At which pressure does the volume per atom of NaBiS2 (P4/mmm) come to 21.9 Å³, within 0.1 Å³? This was determined from SevenNet-l3i5 calculations in SevenNet. Runs can only be performed at the following settings: 0, 1, 2, 3 and 4 GPa.

At 0 GPa, a value of 23.3 Å³ is obtained. The value so far is too high. Since pressure lowers the volume per atom, the next run uses 2 GPa, which gives 22.5 Å³.

Moving in the same direction, a run at 4 GPa was made, since the last step did not go far enough. It yields 21.9 Å³. This falls within the tolerance, so the search is complete after three runs.